### Which pressure gives BP (zinc blende) the wanted density

Target: a density of 3.51 g/cm³ ± 0.02 g/cm³ for BP (zinc blende), by adjusting the pressure. Calculations: LDA, the unnamed code. The calculations can be run at -2, -1, 0, 0.9, 2.1, 4.5, 9, 15, 22.5 and 30 GPa and at no other settings.

The first run, at 0 GPa, gives 3.07 g/cm³.

Pressure raises the density. With the value so far too low, the search continues at 0.9 GPa, which yields 3.08 g/cm³.

A straight line through the two latest runs hits the target near 39.60 GPa, so the next run is at 30 GPa. It gives 3.50 g/cm³.

This matches the target of 3.51 g/cm³ within tolerance. The search stops after three runs.